Selecting from crystals of two elements by volume per atom

This section looks for a crystal among 14 crystals of two elements whose volume per atom is 9.545 Å³, within 0.700 Å³. Candidates are calculated one after another with r2SCAN+D3(BJ) in the unnamed plane-wave code.

For each candidate, the table gives the mean atomic mass, which is known beforehand.

| candidate | structure | mean atomic mass (u) |
|---|---|---|
| LaF3 | Pnma | 49.0 |
| SiO2 | CdI2 type | 20.0 |
| CuIr | R-3m | 127.9 |
| Y2O3 | P-3m1 | 45.2 |
| IrBr3 | C2/m | 108.0 |
| SiSe2 | CdI2 type | 62.0 |
| In2Te3 | R-3m | 122.5 |
| In2S3 | Cmc2_1 | 65.2 |
| SnSe2 | R3m | 92.2 |
| HC2 | P2_1/c | 8.3 |
| Mg3N2 | R-3c | 20.2 |
| SnF4 | C2/c | 38.9 |
| HgO | C2/c | 108.3 |
| WSe2 | P6_3mc | 113.9 |

Earlier results for crystals of two elements show that those with a higher mean atomic mass mostly have a larger volume per atom. This guides the choice of candidates.

The search begins with SiSe2, which gives 21.501 Å³.

Since the value is above the target, a candidate with a lower mean atomic mass is chosen: HC2, at 8.3 u. Its result is 9.447 Å³.

Here the search is complete. This is the crystal that matches 9.545 Å³.